# Density of LuS (rock salt) as a function of biaxial strain in the (001) plane

The aim here is to find the biaxial strain in the (001) plane at which LuS (rock salt) has a density of 8.580 g/cm³, give or take 0.020 g/cm³. Each run uses PBE in GPAW. The available settings are limited to -0.75, 0, +0.75 and +1.5 %.

At 0 %, the first result is 8.797 g/cm³. So far the result is too high, and stretching a crystal usually lowers its density. That points to +1.5 %, and the run there gives 8.570 g/cm³. That falls within tolerance, which finishes the search in two runs.